The band gap of crystals that contain aluminium: finding a match to a target

Which of 14 crystals that contain aluminium has a band gap of 1.19 eV, within 0.20 eV? The band gap is calculated with HSE06@PBE in GPAW, one candidate at a time. All structures had first been relaxed, using PBEsol. Each candidate comes with a known mean atomic mass, listed below.

\begin{tabular}{lrr}
\hline
candidate & structure & mean atomic mass (u) \\
\hline
Al3InCd2O8 & Cm & 39.18 \\
LaAl2BiO6 & R32 & 49.78 \\
Al2BAs2P & I-4m2 & 40.93 \\
TaAlO4 & Pnc2 & 45.32 \\
Sr3AlN3 & P6\_3/m & 47.41 \\
InAlSb2 & F-43m & 96.33 \\
Al5InP6 & P31m & 36.30 \\
Al2BAs3 & Imm2 & 48.26 \\
CaHfAl2O6 & Imm2 & 36.85 \\
Zn2Al3InO8 & R-3m & 32.47 \\
AlGa2InP4 & Amm2 & 50.64 \\
Al2In3As5 & Imm2 & 77.30 \\
BaTaAlPbO6 & F-43m & 64.85 \\
Li3Al2GaO6 & C2/m & 20.04 \\
\hline
\end{tabular}

In earlier results for crystals that contain aluminium, mean atomic mass and band gap mostly move in opposite directions, a higher mean atomic mass coming with lower values of band gap. The next candidate is chosen accordingly. For Al2BAs3, the first candidate, the band gap is 1.40 eV. This is more than the target, which points toward a higher mean atomic mass. AlGa2InP4, with 50.64 u, gives 1.88 eV. The result for AlGa2InP4 moved away from the target, against the rule of thumb, so the mean atomic mass is not all that counts. The search goes on. Since the result lies above the target, a crystal with a higher mean atomic mass is taken next: BaTaAlPbO6, at 64.85 u, which gives 4.77 eV. Moving to BaTaAlPbO6 took the result away from the target, so the mean atomic mass is only a rough guide. The search goes on. A higher mean atomic mass should lower the result, so InAlSb2 (96.33 u) follows and gives 1.16 eV. Being close enough to 1.19 eV, this crystal ends the search.